We look for the biaxial strain in the (001) plane at which SiGe2SnO8 (Cmm2) has a volume per atom of 10.00 Å³. A deviation of up to 0.03 Å³ is accepted. Each run is a rigid-ion Morse calculation with LAMMPS 22 Jul 2025. Only the settings -2, -1, 0, +1 and +2 % are available for runs.

Starting point: 0 %. This gives 9.73 Å³.

The last result is too low. The relevant physics is that stretching a crystal usually gives it more volume. +2 % lies on the side this suggests. Its result is 10.00 Å³. This value is close enough to the target of 10.00 Å³. The search took two runs.